**Which of the crystals of space group Pmm2 that contain rhodium has the net spin moment per atom we want?**

The task is to find, among 10 crystals of space group Pmm2 that contain rhodium, a crystal whose net spin moment per atom is 0.43 μB within 0.05 μB. I run PBEsol in VASP for one candidate after another. The table below lists the volume per atom of each candidate, taken from earlier calculations.

```
candidate     volume per atom (Å³)
Al6CoNi3Rh2                 12.206
Al8Co3Cu3Rh2                12.346
Co11Rh                      10.681
CoNi2Cu2Rh                  11.336
Co2NiRh                     11.358
CoCu2RhIr2                  12.612
Co6RhRu                     11.243
Co6NiRh                     10.855
NiPd2Rh                     13.383
CoCu2Pt2Rh                  12.978
```

In earlier results for crystals of space group Pmm2 that contain rhodium, the volume per atom and the net spin moment per atom mostly move in opposite directions: a larger volume per atom usually means a smaller net spin moment per atom. I let this guide the search.

For CoCu2Pt2Rh, the first candidate, I get a net spin moment per atom of 0.51 μB.

I need a lower value, so I go to a crystal with a larger volume per atom. For NiPd2Rh, with 13.383 Å³, I get 0.41 μB.

The result for NiPd2Rh is 0.41 μB, which meets the target. I stop here after two runs.